## Control of the mean nearest-neighbour distance of BeF2 (P3_121) by thickness of a film with (0001) faces

The question was at which thickness of a film with (0001) faces the mean nearest-neighbour distance of BeF2 (P3_121) comes to 1.506 Å, within 0.001 Å. We answered it with r2SCAN calculations in VASP 6.6.1. Runs can be performed at 7, 8.7, 10.4 and 12.2 Å, and at no other setting.

The first run, at 7 Å, gave 1.488 Å. The search began at an extreme setting. That run gave a value below the target. All remaining candidates therefore lie on one side. The next run, at 10.4 Å, gives 1.507 Å. This lies within the tolerance of the target value. No further runs are needed.